# Adjusting thickness of a film with (11-20) faces to reach a target band gap in LiGaSe2 (R3m)

We want the thickness of a film with (11-20) faces at which LiGaSe2 (R3m) has a band gap of 1.05 eV, with a tolerance of 0.08 eV. Each run is an optB88-vdW calculation in SIESTA. Before these calculations, the structures had been relaxed with PBE, which is a different method. Only the following settings can be used in a run: 4.1, 6.1, 8.1 and 10.1 Å.

Starting at 6.1 Å, the calculation gives 1.42 eV. This is too high. One run does not show which direction to go, so a second run is made at 8.1 Å. It gives 1.34 eV.

The last step went the right way but not far enough. The next run is further on, at 10.1 Å. It gives 1.00 eV. The result meets the target of 1.05 eV within the tolerance. The search stops here.